Selecting one of the sheets that contain bismuth by its ionisation energy

The search covers 12 sheets that contain bismuth. The goal is an ionisation energy within 0.10 eV of 7.27 eV, computed with HSE06 in VASP for one candidate after another. All structures were taken from an earlier relaxation with PBEsol. Each candidate's band gap is already available from earlier calculations, as shown here.

```json
[
  {"candidate": "SnBi2Te4", "band gap (eV)": 1.099},
  {"candidate": "BiSBr", "band gap (eV)": 2.437},
  {"candidate": "Bi2S3", "band gap (eV)": 1.732},
  {"candidate": "BiSb3Te3Se3", "band gap (eV)": 0.616},
  {"candidate": "BiSbI6", "band gap (eV)": 2.924},
  {"candidate": "CuBiCl4", "band gap (eV)": 2.318},
  {"candidate": "BiI3", "band gap (eV)": 3.340},
  {"candidate": "BiSbBr6", "band gap (eV)": 3.305},
  {"candidate": "BiSbCl6", "band gap (eV)": 3.701},
  {"candidate": "NaBiCl4", "band gap (eV)": 3.802},
  {"candidate": "ZnBiSbTe4", "band gap (eV)": 0.757},
  {"candidate": "Bi2BrClO2", "band gap (eV)": 3.590}
]
```

Earlier calculations on sheets that contain bismuth show band gaps and ionisation energies rising mostly together: a larger band gap tends to come with a higher ionisation energy. The search relies on this.

1. For BiSb3Te3Se3, the first candidate, the calculated ionisation energy is 5.26 eV.
2. The value is too low. Moving to a larger band gap, we take BiSbI6, whose band gap is 2.924 eV, and obtain 6.65 eV.
3. The last result is below the target, so Bi2BrClO2 follows, whose band gap of 3.590 eV is larger. It yields 7.92 eV.
4. A straight line through the two latest results reaches the target at a band gap near 3.249 eV. BiSbBr6 has the closest band gap of the remaining crystals, 3.305 eV, and yields 7.28 eV.

The result meets the target, so this crystal ends the search.